For GaIn5Te4Se2 (single layer), the biaxial strain in its plane is sought at which the band gap equals 1.22 eV to within 0.02 eV. The runs use PBEsol in VASP. Calculations can be done at 0, +1, +2 and +3 % and at no other setting.

At 0 %, the first run gives 1.56 eV. A value that is too high at the outermost setting leaves a single direction open. The search therefore continues with +1 % and obtains 1.40 eV. A straight line through the last two runs reaches the target at about +2.1 %. The nearest setting available is +2 %, which gives 1.23 eV. With this value the target of 1.22 eV is met, and no further run is needed.